Among 11 crystals of 5 elements, one with an effective electron mass of 0.244 mₑ, within 0.010 mₑ, was sought by calculating candidates in sequence with VASP and PBEsol.

Earlier calculations provide the following values of the band gap for the candidates.

| candidate | structure | band gap (eV) |
|---|---|---|
| YAl2Ga2InP6 | Cm | 1.2 |
| Sc2Zn2GaInO8 | Cm | 1.7 |
| SrMgZrHfO6 | Pmm2 | 2.8 |
| Li4Cd2SiGeO8 | Pm | 2.6 |
| Al2Ga3InAs2N4 | P1 | 1.2 |
| Cs4NaTa2AgS8 | F222 | 2.4 |
| ZnBeGaCuS4 | I-4 | 2.0 |
| HfTiW2N4O4 | Cm | 0.9 |
| RbSrCO3F | P-6m2 | 4.2 |
| CsKNaAlH6 | F-43m | 2.1 |
| Ba3Al3SiGe2H3 | R3 | 0.6 |

The choice was guided by earlier results for crystals of 5 elements, in which a larger band gap mostly came with a larger effective electron mass. A first calculation for Li4Cd2SiGeO8 gave 0.377 mₑ. This is too high, so I turned to a crystal with a smaller band gap: Cs4NaTa2AgS8, whose band gap is 2.4 eV. It gave 2.001 mₑ. Contrary to the rule, Cs4NaTa2AgS8 took the value further from the target, which shows that the band gap alone does not decide. As the result was above the target, the next candidate needed a smaller band gap. HfTiW2N4O4, with 0.9 eV, gave 0.522 mₑ. A straight line through the last two results put the target at a band gap of about 0.6 eV. Of the remaining candidates, Ba3Al3SiGe2H3 came nearest (0.6 eV) and gave 0.244 mₑ. This crystal is the one that was sought, and the search ended after four runs.